# Minimum direct gap of crystals that contain aluminium: search for a target value

The search looks among 14 crystals that contain aluminium for one with a minimum direct gap of 4.60 eV, within 0.10 eV. Candidates are calculated one by one with MS2 in GPAW 26.7.0. Geometries were taken from a prior relaxation with PBEsol. The mean atomic mass is already known for each candidate:

| candidate | mean atomic mass (u) |
|---|---|
| Al2GaN3 (I-4m2) | 27.62 |
| AlGaB2N4 (P3m1) | 21.79 |
| AlN (wurtzite) | 20.49 |
| Sr2AlSbO6 (Fm-3m) | 42.00 |
| LaLuAl2O6 (R32) | 46.38 |
| AlP (zinc blende) | 28.98 |
| AlGa7Sb2As6 (Pm) | 75.51 |
| GaAlAs2 (P-4m2) | 61.64 |
| GaAlP2 (R3m) | 39.66 |
| AlGa2P3 (Cm) | 43.23 |
| AlAuF4 (Cmmm) | 49.99 |
| AlGaIn2S6 (R3) | 51.87 |
| AlBiO3 (P4mm) | 56.79 |
| AlGa2As3 (Cm) | 65.20 |

For crystals that contain aluminium, earlier results link the mean atomic mass to the minimum direct gap: where the mean atomic mass is higher, the minimum direct gap is mostly smaller. The choice of candidates follows this. For Al2GaN3, the first candidate, the minimum direct gap comes out as 3.47 eV. Too low, so the search moves to a lower mean atomic mass. AlN, with 20.49 u, gives 4.55 eV. The crystal matches the target of 4.60 eV. The search ends after two runs.